## Finding the share of Zn replaced by Mg at which Zn2CdHgSe4 (Pmm2) reaches a set density

At which share of Zn replaced by Mg does the density of Zn2CdHgSe4 (Pmm2) reach 6.123 g/cm³, within 0.050 g/cm³? We answer this with PET-MAD-S 1.6 calculations in UPET 0.3.1. The settings available for the runs are 0, 25, 50, 75 and 100 %, and no others.

Run one is at 50 %. It gives 5.573 g/cm³. Too low so far. To learn which way to move, we add a run at 25 %, which gives 5.835 g/cm³. The step helped but was too small. A run further along, at 0 %, gives 6.106 g/cm³. This is within the tolerance, so the search ends here.